Screening films with (010) faces for a target density of states near the Fermi level

Which of 8 films with (010) faces reaches a density of states near the Fermi level of 0.48 states/eV per atom, within 0.01 states/eV per atom? Candidates are calculated one after another with PBE+D3(BJ) in CP2K. Earlier calculations provide the following mean nearest-neighbour distances for the candidates.

```
candidate,crystal structure,film,mean nearest-neighbour distance (Å)
Al3Ag(010),C2/m,5.9 Å,2.7366
SiGeC(010),Imm2,5.1 Å,2.0190
CuSn4(010),Ccce,6.0 Å,2.7537
Ba6SiGe3Pb2(010),–,"8 Å, Pb at the surface",3.0356
Te(010),Pm-3m,13.7 Å,3.1023
Ba6SiGe3Sb2(010),–,"8 Å, Sb at the surface",3.0284
Ba2SiGe(010),–,"8 Å, Si at the surface",2.9587
Ba6SiGe3As2(010),–,"8 Å, As at the surface",2.9880
```

The choice is guided by earlier results for films with (010) faces: where the mean nearest-neighbour distance is larger, the density of states near the Fermi level is mostly higher as well.

1. Candidate one, Ba2SiGe(010), yields 0.89 states/eV per atom.
2. To bring the value down, SiGeC(010) (mean nearest-neighbour distance 2.0190 Å, so smaller) is tried: 0.48 states/eV per atom.

That meets the target within the tolerance. This crystal is the one sought, and the search ends here.